The question addressed here is which of 13 crystals of space group I-4m2 reaches an elastic constant C33 of 58.69 GPa, allowing a deviation of 10.00 GPa. Candidates were calculated singly with PBE in VASP. The following table lists the volume per atom of each candidate, taken from earlier calculations.

| candidate | volume per atom (Å³) |
|---|---|
| LuNbSi2O8 | 11.028 |
| ZrHfGe2O8 | 12.093 |
| Ga3BiP2 | 24.558 |
| Cd3Hg2Te4Se | 35.160 |
| AlGa4P5 | 20.869 |
| Cd5Te2SeS2 | 30.638 |
| Zr2SiSnO8 | 12.416 |
| CdHg4Te5 | 36.775 |
| Zn3Te2S | 26.188 |
| AlGa4Sb5 | 30.102 |
| Mg5Se3S2 | 25.288 |
| AlIn2SbP2 | 27.208 |
| ZrPtRuSi2 | 15.792 |

Within crystals of space group I-4m2, the volume per atom and the elastic constant C33 have mostly moved in opposite directions in earlier results, those with a larger volume per atom having a lower elastic constant C33. The next candidate is chosen accordingly.

Starting with CdHg4Te5, the result is 43.39 GPa. The value lies below the target. Cd5Te2SeS2, whose volume per atom is smaller at 30.638 Å³, is therefore calculated next and gives 52.97 GPa. This crystal meets the target within the tolerance and is the one sought.